The aim is to find, among 8 crystals that contain potassium, a crystal whose band gap is 3.1 eV to within 0.1 eV. The band gap was computed with PBEsol+D3(BJ) in PySCF 2.15.1, one candidate at a time. The crystal structures used here had been relaxed beforehand with PBEsol.

Before the search, the mean atomic mass of each candidate was already available. It is listed below.

| candidate | structure | mean atomic mass (u) |
|---|---|---|
| K2S | antifluorite | 37 |
| CsKSn2Cl6 | P4/mmm | 62 |
| K4SeS | P4/mmm | 45 |
| CsKGe2Cl6 | P4/mmm | 53 |
| KH | rock salt | 20 |
| CsKPb2Cl6 | P4/mmm | 80 |
| KBaF3 | cubic perovskite | 47 |
| K2Se | antifluorite | 52 |

Among crystals that contain potassium, a higher mean atomic mass mostly goes with a smaller band gap, according to earlier results. This guides which candidate to try next.

For the first candidate, K2Se, the calculation yields a band gap of 2.2 eV. The result falls short of the target, which points to a crystal with a lower mean atomic mass. For K4SeS, with 45 u, the value is 2.3 eV. Since the result is too low, we moved to a lower mean atomic mass and calculated K2S (37 u), obtaining 2.5 eV. This is below the target, so we turned to KH, whose mean atomic mass of 20 u is lower. Its result is 3.1 eV. That matches the target of 3.1 eV, so this is the crystal sought, found after four runs.